# Finding the biaxial strain in the (001) plane that gives WMoO6 (Amm2) a desired strain normal to the plane

This section seeks the biaxial strain in the (001) plane at which WMoO6 (Amm2) attains a strain normal to the plane of 0.80 %, to within 0.20 %, using PET-OMat-S as implemented in UPET. Calculations are available only at -1.6, -0.8, +0.8 and +1.6 %, so the answer can be given only in terms of these settings.

The search begins at +1.6 %, where the calculation yields -1.54 %. It is established that a crystal that is stretched in a plane usually gets thinner across it. As the value found up to this point is too low, the search continued at -0.8 %, where the calculation gave 0.79 %. This falls within the tolerance around the target of 0.80 %, so the search closes after two runs.